# How the density of states near the Fermi level of SrBi (Cmcm) responds to pressure

At which pressure does SrBi (Cmcm) have a density of states near the Fermi level of 0.61 states/eV per atom, to within 0.01 states/eV per atom? We address this with PBEsol calculations in VASP. Runs were possible only at the settings 0, 1.5, 3 and 6 GPa.

The first run, at 0 GPa, gives 0.75 states/eV per atom. Since the first setting lies at one end of the range, a result that is too high leaves only one side open. The search moves to 3 GPa. This run gives 0.66 states/eV per atom. The last two runs suggest, on a straight line, a setting of about 4.7 GPa. The closest available choice is 6 GPa, which gives 0.61 states/eV per atom. The result falls within the tolerance. In total, the search took three runs.